Selecting from crystals that contain hafnium by effective hole mass

Calculations with r2SCAN in VASP, one candidate at a time, look for an effective hole mass of 0.699 mₑ within 0.050 mₑ among 10 crystals that contain hafnium.

Known minimum direct gaps of the candidates, taken from earlier calculations, are listed below.

<table>
<tr><th>candidate</th><th>structure</th><th>minimum direct gap (eV)</th></tr>
<tr><td>Zr3HfO8</td><td>R-3m</td><td>4.22</td></tr>
<tr><td>Hf3SnPb2O9</td><td>P-3m1</td><td>2.59</td></tr>
<tr><td>HfCd2Cu4SnS8</td><td>Amm2</td><td>0.73</td></tr>
<tr><td>HfSi3PbO9</td><td>P-6c2</td><td>4.24</td></tr>
<tr><td>HfGe4SnO8</td><td>P2/m</td><td>1.96</td></tr>
<tr><td>Sr2Hf2TeO5</td><td>I422</td><td>2.19</td></tr>
<tr><td>HfSiO4</td><td>I4_1md</td><td>3.96</td></tr>
<tr><td>HfCdN2</td><td>I4_1/amd</td><td>2.10</td></tr>
<tr><td>ZrHf3O8</td><td>P2/m</td><td>4.28</td></tr>
<tr><td>HfSnPb2O6</td><td>I4mm</td><td>3.16</td></tr>
</table>

Among crystals that contain hafnium, those with a larger minimum direct gap have mostly had a larger effective hole mass in earlier results, which guides the search.

For HfCdN2, the first candidate, effective hole mass is 0.592 mₑ. Since the result falls short, the next pick has a larger minimum direct gap: Sr2Hf2TeO5 at 2.19 eV, yielding 0.384 mₑ. For Sr2Hf2TeO5 the value went the wrong way, so minimum direct gap is not the only factor. Continuing. Since the result falls short, the next pick has a larger minimum direct gap: HfSnPb2O6 at 3.16 eV, yielding 0.684 mₑ. Match found after three runs: this crystal meets 0.699 mₑ within tolerance.